The question addressed here is at which biaxial strain in the (11-20) plane the volume per atom of V5CN4 (R-3m) comes to 8.470 Å³ within 0.020 Å³. Calculations with PBEsol in the unnamed plane-wave code provide the answer. Runs can be carried out at -2, -1, 0, +1 and +2 %, and at no other setting.

The first run, at -1 %, gives 8.405 Å³.

The value obtained so far is too low. Since stretching a crystal usually gives it more volume, the next run uses 0 %, which gives 8.512 Å³.

Between the neighbouring settings -1 % and 0 % the result passes the target of 8.470 Å³, yet neither value is within the tolerance. The best available approximation is 0 %, which gives 8.512 Å³. Linear interpolation places the target at roughly -0.4 %.